Runs with PBEsol in VASP 6.6.1 are used to determine the biaxial strain in the (110) plane at which Ge4SnTe2Se3 (I4mm) has a volume per atom of 25.67 Å³, within 0.10 Å³. Calculations are available only at -2, -1, 0, +1 and +2 %.

A first run at -1 % yields 24.30 Å³. At this stage the result is too low. It is known that stretching a crystal usually gives it more volume, so the search moved to 0 %, which gave 24.78 Å³. A linear estimate from the last two runs puts the target at roughly +1.9 %. The closest setting available is +2 %, and it gives 25.74 Å³. That is close enough to the target of 25.67 Å³, and the search stops after three runs.

Each calculation mentioned above appears in the following table, ordered as it was run.

| strain (%) | volume per atom (Å³) |
|---|---|
| -1 | 24.30 |
| 0 | 24.78 |
| 2 | 25.74 |